Screening films with (100) faces for a given ionisation energy

I search 10 films with (100) faces for an ionisation energy of 6.058 eV ± 0.060 eV, calculating one candidate after another with PBEsol in GPAW 26.7.0. I start from the mean nearest-neighbour distances of the candidates, which earlier calculations provide:

| candidate | crystal structure | film | mean nearest-neighbour distance (Å) |
|---|---|---|---|
| BaClF(100) | P4/nmm | 8.7 Å | 2.7299 |
| TlS(100) | I4/mcm | 7.7 Å | 2.6950 |
| NaLiGa2Te4(100) | I-4 | 6.8 Å | 2.6247 |
| SnPb2Se3(100) | I4/mmm | 8.6 Å | 2.8382 |
| TiSiO4(100) | Cmmm | 15.6 Å | 1.7991 |
| GePbSeS(100) | Pmn2_1 | 4.0 Å | 2.6399 |
| AlGa2SbAs2(100) | Pmn2_1 | 4.1 Å | 2.4475 |
| Nb2O5(100) | C2/m | 12.9 Å | 1.8452 |
| In3As2P(100) | Imm2 | 6.4 Å | 2.5679 |
| GaIn2SbAs2(100) | Imm2 | 4.3 Å | 2.5223 |

Earlier results for films with (100) faces show that those with a larger mean nearest-neighbour distance mostly have a lower ionisation energy. I use this to guide the choice. The search begins with GePbSeS(100), with an ionisation energy of 4.764 eV. Since the value falls short, I move to a smaller mean nearest-neighbour distance and choose Nb2O5(100) (1.8452 Å). The result is 5.836 eV. Too low. I pick TiSiO4(100), with a smaller mean nearest-neighbour distance of 1.7991 Å, and get 7.533 eV. The search closes without a hit. Aiming at 6.058 eV, I expected the wanted mean nearest-neighbour distance to fall between 1.7991 Å and 1.8452 Å, following the results so far and the search rule. No candidate left untried falls in that range. My closest result was 5.836 eV, for Nb2O5(100).